**Identifying a crystal with a required ionisation energy among films with (10-10) faces**

This section describes a search among 13 films with (10-10) faces for an ionisation energy of 5.511 eV (tolerance 0.100 eV). Candidates were calculated sequentially with PBE in GPAW. Earlier calculations provide the band gap for every candidate. These values are collected in the following table.

| candidate | crystal structure | film | band gap (eV) |
|---|---|---|---|
| HgSe(10-10) | P3_221 | 12.4 Å | 1.34 |
| AlAuO2(10-10) | P6_3/mmc | 12.7 Å | 0.26 |
| NaSrP(10-10) | P-62m | 20.0 Å | 0.62 |
| HgTe(10-10) | P3_221 | 6.9 Å | 0.70 |
| SiGe(10-10) | R-3m | 6.9 Å, H-capped | 1.43 |
| K2Si2Pb2O7(10-10) | P-3 | 9.9 Å | 3.15 |
| LiCl(10-10) | wurtzite | 3.4 Å | 6.00 |
| GaN(10-10) | wurtzite | 8.4 Å | 1.52 |
| Mg2Zn3SnSe3S3(10-10) | P31m | 12.1 Å | 1.53 |
| MgZn3O4(10-10) | – | 11 Å, Mg at the surface | 1.23 |
| TiSiC2(10-10) | P6_3mc | 13.8 Å | 0.32 |
| CuCl(10-10) | wurtzite | 13.2 Å | 1.10 |
| ZnS(10-10) | P6_3mc | 13.3 Å | 1.82 |

Among films with (10-10) faces, a larger band gap has in earlier results mostly gone with a higher ionisation energy. The selection of candidates was guided accordingly.

The first calculation, for ZnS(10-10), yields an ionisation energy of 5.822 eV.

The value lies above the target. The next candidate, SiGe(10-10), has a smaller band gap of 1.43 eV and yields 4.858 eV.

From the last two results, a linear estimate gives a band gap of approximately 1.69 eV. Among the candidates not yet calculated, Mg2Zn3SnSe3S3(10-10) (1.53 eV) is nearest, and its value is 5.018 eV.

After three runs, the search was stopped without a match. On the basis of the results obtained and the rule used to guide the search, the crystal sought should have a band gap between 1.53 eV and 1.82 eV, but none of the untried candidates falls within this range. The closest value found was that of ZnS(10-10), at 5.822 eV.